Which of the 8 crystals of space group P4mm has a density of 6.09 g/cm³, to within 0.20 g/cm³? The density is calculated for one candidate at a time with PBE in VASP.

The table below gives the known mean atomic mass of every candidate.

| candidate | mean atomic mass (u) |
|---|---|
| AlGa2Sb3 | 89 |
| Ta2SiI2O | 110 |
| LiRu3Os | 100 |
| SrTe | 108 |
| BeTeS4 | 44 |
| In3Cu | 102 |
| Al3NiSi | 34 |
| CaZrB2 | 38 |

The choice of candidate is guided by earlier results for crystals of space group P4mm: in these, the mean atomic mass and density mostly rise together, so a higher mean atomic mass points to a higher density.

The calculation for Ta2SiI2O, the first candidate, yields a density of 7.34 g/cm³.

The result lies above the target. We therefore move to a lower mean atomic mass and try AlGa2Sb3 (89 u), which gives 5.98 g/cm³.

This is the crystal the search was looking for, so it ends here.